**A chosen band gap sought among crystals that contain selenium**

For 11 crystals that contain selenium, the aim was to find one with a band gap of 3.555 eV, within 0.100 eV. The band gap was obtained one candidate at a time, with G0W0@PBEsol in VASP. Before these calculations, the structures were relaxed with PBE.

For each candidate, the mean atomic mass, which was known beforehand, is given in the following table.

```
candidate  structure  mean atomic mass (u)
Be2SeS         P-4m2                    32
Cd2SeS         P-4m2                    84
TaTl3Se4       I-43m                   139
Zn2SeS         P-4m2                    60
Na3SbSe3S        R3m                    57
PbSe       rock salt                   143
BeSe        wurtzite                    44
Na3NbSe4       I-43m                    60
Be4SeS3        P-43m                    26
ZnCdSeS         P3m1                    72
CaTiSeO2        P3m1                    40
```

Among crystals that contain selenium, earlier results indicate that the band gap is mostly smaller where the mean atomic mass is higher. This served as a guide in the search. The first candidate taken was Na3NbSe4, and its band gap came out as 2.419 eV. To bring the result up, Be4SeS3 was taken next, as its mean atomic mass of 26 u is lower. It gave 3.810 eV. A linear estimate from the last two results places the target at a mean atomic mass of about 32 u. The nearest remaining candidate is Be2SeS, at 32 u, which gave 3.621 eV. With this value the target of 3.555 eV is reached within the tolerance, and this crystal was taken as the answer after three runs.